This section describes how I searched 10 selenium-doped crystals for a change in volume per atom of 3.48 % (within 0.20 %), computing the change in volume per atom for each candidate in turn with HISS in the unnamed plane-wave code.

Earlier calculations provide the distance to the site's neighbours for each candidate, as listed in the following table.

| candidate | crystal structure | defect | mean distance to neighbours (Å) |
|---|---|---|---|
| Zr5Te4 | I4/m | Se-doped, cell of 27 atoms | 2.802 |
| SiO2 | I-42d | Se-doped, cell of 24 atoms | 2.225 |
| ZnAl2O4 | spinel | Se-doped, cell of 28 atoms | 2.297 |
| Ag2HgGeTe3S | Cm | Se-doped, cell of 32 atoms | 2.540 |
| Ba2LaRuO6 | P-1 | Se-doped, cell of 40 atoms | 2.389 |
| MgWO4 | P2/c | Se-doped, cell of 24 atoms | 2.271 |
| Na3InP2O8 | C2/m | Se-doped, cell of 42 atoms | 2.161 |
| Cu2ZnSnS4 | I-42m | Se-doped, cell of 32 atoms | 2.643 |
| CuScO2 | P6_3/mmc | Se-doped, cell of 32 atoms | 2.257 |
| GeO2 | Pbcn | Se-doped, cell of 24 atoms | 1.980 |

Among selenium-doped crystals, a larger distance to the site's neighbours has mostly gone with a smaller change in volume per atom in earlier results, and I chose candidates accordingly.

Starting with Se-doped Na3InP2O8, I obtain 4.82 %. Since the result exceeds the target, the next candidate has a larger distance to the site's neighbours. I took Se-doped CuScO2 (2.257 Å) and obtained 2.16 %. Linearly, the last two results suggest a distance to the site's neighbours of roughly 2.209 Å. The nearest remaining candidate, Se-doped SiO2 (2.225 Å), gives 2.48 %. Based on the results so far and the rule that guided the search, the crystal I was looking for should have a distance to the site's neighbours between 2.161 Å and 2.225 Å. None of the candidates I had not yet tried falls in that range, so I ended the search after three runs. The closest result was that of Se-doped SiO2, with 2.48 %.